We look for the share of Y replaced by Pb at which YS (rock salt) has a heat capacity at 300 K of 25.30 J/(K·mol of atoms) (to within 0.10 J/(K·mol of atoms)), using PET-OMAD-S in UPET 0.3.1. Runs can be performed at 0, 50, 75 and 100 %, but not at any intermediate setting.

At 75 %, the first result is 25.09 J/(K·mol of atoms).

Too low so far. To see which way to move, we add a run at 50 %, giving 24.35 J/(K·mol of atoms).

Wrong direction. A run at 100 %, on the opposite side, gives 25.34 J/(K·mol of atoms).

That result meets the target of 25.30 J/(K·mol of atoms) within the tolerance, and we stop after three runs.

All the runs described above appear in the following table, in the order in which they were made.

```
share replaced (%),isobaric heat capacity at 300 K (J/(K·mol of atoms))
75,25.09
50,24.35
100,25.34
```